This search asks which of 13 films with (11-20) faces reaches an electron affinity of 2.8 eV, within 0.1 eV. The electron affinity is computed for a single candidate at each step, with HSE06 in the unnamed code. All calculations start from structures relaxed earlier with PBEsol. The table below lists the band gap for every candidate, taken from earlier calculations.

<table>
<tr><th>candidate</th><th>crystal structure</th><th>film</th><th>band gap (eV)</th></tr>
<tr><td>GaIn3N4(11-20)</td><td>R3m</td><td>6.9 Å</td><td>1.6</td></tr>
<tr><td>MgZn4Se4S(11-20)</td><td>R3m</td><td>6.0 Å</td><td>3.1</td></tr>
<tr><td>MgZn2P2(11-20)</td><td>–</td><td>8 Å, Zn at the surface</td><td>1.7</td></tr>
<tr><td>LiCuBrCl(11-20)</td><td>P3m1</td><td>7.8 Å</td><td>4.1</td></tr>
<tr><td>ZnHgTeSe(11-20)</td><td>R3m</td><td>8.6 Å</td><td>1.7</td></tr>
<tr><td>MgZnSe2(11-20)</td><td>R3m</td><td>12.2 Å</td><td>3.2</td></tr>
<tr><td>HfTiCo2Sb2(11-20)</td><td>R3m</td><td>8.4 Å</td><td>0.8</td></tr>
<tr><td>Mg2ZnO3(11-20)</td><td>P-3m1</td><td>6.0 Å</td><td>2.8</td></tr>
<tr><td>NaAuSe(11-20)</td><td>P6_3/mmc</td><td>8.8 Å</td><td>3.0</td></tr>
<tr><td>MgZnBeP2(11-20)</td><td>–</td><td>8 Å, Be at the surface</td><td>1.9</td></tr>
<tr><td>Sc2O3(11-20)</td><td>P-3m1</td><td>10.1 Å</td><td>4.4</td></tr>
<tr><td>CoAgO2(11-20)</td><td>P6_3/mmc</td><td>7.1 Å</td><td>1.8</td></tr>
<tr><td>GaAgBrN(11-20)</td><td>R3m</td><td>8.3 Å</td><td>1.7</td></tr>
</table>

We let earlier results for films with (11-20) faces guide the choice. In those, the ones with a larger band gap mostly have a smaller electron affinity. For MgZn2P2(11-20), the first candidate, we obtain 3.3 eV. With the result above the target, the next choice is MgZnBeP2(11-20), which has a larger band gap of 1.9 eV. Its result is 3.4 eV. This time the rule of thumb fails: MgZnBeP2(11-20) takes us further from the target, which shows that the band gap alone does not decide the outcome. We continue. We need to come down, so we try a larger band gap: Mg2ZnO3(11-20) at 2.8 eV, which gives 2.8 eV. The search stops at Mg2ZnO3(11-20), which gives 2.8 eV and so meets the target. It took three runs.